# Screening crystals that contain strontium by formation energy

Aim: among 14 crystals that contain strontium, find one with a formation energy of −3.2980 eV/atom, within 0.1000 eV/atom. Candidates are calculated one by one with MACE-MPA-0 in MACE. From earlier calculations, the candidates have the following values of volume per atom.

| candidate | structure | volume per atom (Å³) |
|---|---|---|
| SrHfO3 | I4/mcm | 13.946 |
| SrCaTiPbO6 | I-4 | 13.333 |
| Cs5Sr2As3 | I4/mmm | 42.275 |
| SrTi2SnO6 | I-42m | 12.285 |
| SrSc2NbO6 | R32 | 13.076 |
| SrCaSn | Pnma | 34.639 |
| Sr4ZrHfTi2O12 | I4/mmm | 13.352 |
| Sr3Ti2RuO9 | P4/mmm | 12.383 |
| Sr2TaAlO6 | C2/m | 12.145 |
| Sr2NbAgO6 | Fm-3m | 14.140 |
| SrCaCd2 | Heusler | 31.370 |
| Sr2NbSnO6 | Fm-3m | 13.879 |
| SrCaRu2O6 | Fm-3m | 12.412 |
| SrHfTiPbO6 | I-4 | 13.244 |

Among crystals that contain strontium, a larger volume per atom has mostly gone with a higher formation energy in earlier results. The search uses this as a guide, within crystals that contain strontium.

1. First candidate: Sr2NbAgO6. It gives −2.1813 eV/atom.
2. Too high. The next candidate should have a smaller volume per atom, so Sr2TaAlO6 (12.145 Å³) is tried. It gives −3.2309 eV/atom.

This is the crystal that was looked for, so the search ends here.